Here we look for the share of Ti replaced by V at which the volume per atom of TiN (rock salt) equals 9.30 Å³, within 0.04 Å³, based on SevenNet-l3i5 calculations in SevenNet. Runs are available only at the following settings: 0, 25, 50, 75 and 100 %.

A first run at 0 % yields 9.60 Å³. Since the first value, taken at one end of the available settings, was too high, the remaining candidates all lie on a single side. Next comes 25 %, and it gives 9.46 Å³.

A straight line through the last two runs reaches the target at about 54 %. The nearest available setting is 50 %, which gives 9.28 Å³. That is within the tolerance of the target, so the search ends after three runs in total.

The following table gathers every run described so far, listed in the order they were done.

| share replaced (%) | volume per atom (Å³) |
|---|---|
| 0 | 9.60 |
| 25 | 9.46 |
| 50 | 9.28 |